Formation energy among crystals that contain yttrium

The question considered here is which of 14 crystals that contain yttrium has a formation energy of −0.4945 eV/atom, within 0.1000 eV/atom. The formation energy is calculated for one candidate at a time with optB86b-vdW in VASP. The mean atomic mass is already known for each candidate and is listed below:

| candidate | structure | mean atomic mass (u) |
|---|---|---|
| Y2Sc5AlN8 | C222 | 34 |
| Y3ScO | Pm-3m | 66 |
| YSn3 | Cu3Au type | 111 |
| YVO4 | I4_1/a | 34 |
| LaYV2O8 | I-4 | 38 |
| Y3Mg2Al | P-3m1 | 57 |
| YZrN2 | R-3m | 52 |
| YScIn2N4 | Pmm2 | 52 |
| Y3InO | Pm-3m | 80 |
| Y2Sc3N5 | I4/mmm | 38 |
| Y3AlO | Pm-3m | 62 |
| Y3Mg2Sn | P-3m1 | 72 |
| Y3Mg2In | P-3m1 | 72 |
| YPt6B2 | P6/mmm | 142 |

The selection is guided by a trend found earlier for crystals that contain yttrium: those with a higher mean atomic mass tend to have a higher formation energy. Starting with Y3AlO, one obtains a formation energy of −1.5113 eV/atom. A higher mean atomic mass is called for, as the last value was too low. For Y3InO, with a mean atomic mass of 80 u, the calculation gives −1.5772 eV/atom. For Y3InO, the value departs from the target rather than approaching it, which shows that the mean atomic mass is not all that matters. The search goes on. Since the value is too low, YSn3 is calculated next, its mean atomic mass (111 u) being higher. The result is −0.5092 eV/atom. This crystal is the one sought, and the search concludes after three runs.